From 12 crystals that contain silicon, a crystal with a minimum direct gap of 5.17 eV, within 0.20 eV, was sought. Each candidate was calculated individually with HSE06@PBE in GPAW. Prior to these calculations, the structures were relaxed with r2SCAN.

The following table gives the mean atomic mass of each candidate, which was available beforehand.

| candidate | structure | mean atomic mass (u) |
|---|---|---|
| Si3Ge | R3m | 39.2 |
| Si3SnO8 | P3m1 | 27.6 |
| ZrSiGe2O6 | Amm2 | 36.1 |
| Hf2SiGeO8 | I-4 | 48.8 |
| SiC2 | P3m1 | 17.4 |
| SiO2 | rutile | 20.0 |
| CdSiAs2 | I-42d | 72.6 |
| Si5Ge2PbC4 | R3 | 45.1 |
| Si2SnPbO8 | Imm2 | 42.5 |
| SiGe | C2/c | 50.4 |
| SnSiO4 | P-6m2 | 35.1 |
| Si5SnC6 | C2 | 27.6 |

Earlier results for crystals that contain silicon had shown a tendency for those with a higher mean atomic mass to have a smaller minimum direct gap, and the search made use of this.

The search began with ZrSiGe2O6, which gave 4.31 eV.

The value was below the target. A crystal with a lower mean atomic mass, Si3SnO8 at 27.6 u, was calculated next and yielded 5.16 eV.

This value agreed with the target of 5.17 eV within the tolerance, and the crystal was taken as the one sought.